Finding the right biaxial strain in the (0001) plane for a chosen in-plane stress in ScGaN2 (P3m1)

We look for the biaxial strain in the (0001) plane that gives ScGaN2 (P3m1) an in-plane stress of -8.11 GPa, within 0.70 GPa. Each run is a PBEsol calculation in Quantum ESPRESSO. Runs were possible at a fixed set of settings only. These were -3, -1.5, +1.5 and +3 %.

The first run is at +1.5 %. It gives 3.14 GPa.

The search tries -1.5 % next and gets -3.80 GPa. The reason for this choice is simple. The value was too high, and more stretching needs more tensile stress.

Fitting a straight line to the last two runs gives about -3.4 %. So the next run is at -3 %. It gives -8.20 GPa.

That meets the target of -8.11 GPa, so the search is over.